A crystal with a cohesive energy of 3.8 eV/atom, within 0.1 eV/atom, was searched for among 10 crystals that contain cadmium. To this end, the cohesive energy was computed with the unnamed code with VASP 6.6.1, using AFQMC, for one candidate at a time. All calculations were performed on geometries previously relaxed with r2SCAN.

Values of the mean atomic mass, available for all candidates beforehand, are collected below.

```
candidate	structure	mean atomic mass (u)
MgCdSeS	Pmm2	62
Cd2SiO4	I4/mmm	45
ZnCdO2	P-4m2	52
MgCdTe2	P-3m1	98
SrCd2O3	Immm	60
Cd2SiGeN4	I-4	48
ZnCdSeS	Pmm2	72
Ca2CdO3	P-3m1	40
CdCN2	R-3m	38
ZnCdTeSe	Pmm2	96
```

For crystals that contain cadmium, earlier results indicate that the cohesive energy is mostly lower when the mean atomic mass is higher. This relation was applied in selecting the candidates. The first candidate was ZnCdSeS, for which a cohesive energy of 2.9 eV/atom was obtained. This result is too low, so a crystal with a lower mean atomic mass was chosen next: Cd2SiO4, whose mean atomic mass is 45 u. It gave 4.4 eV/atom. The value being above the target, the next candidate was SrCd2O3, which has a higher mean atomic mass (60 u). It gave 3.8 eV/atom. This crystal matches the target of 3.8 eV/atom within the tolerance and was accordingly taken as the result of the search.